The target for BaCaTi2O6 (P4/mmm) is a mean nearest-neighbour distance of 2.1041 Å, within 0.0020 Å. The setting to find is the biaxial strain in the (110) plane, and PBE calculations in CP2K are used for it. Keep in mind that runs are restricted to -2.4, -1.6, -0.8 and 0 %.

A first run at 0 % comes out at 2.1256 Å.

We are too high at the moment. Since stretching a crystal usually moves its atoms apart, −1.6 % is the sensible next step. It comes out at 2.1048 Å. This meets the target, and we stop.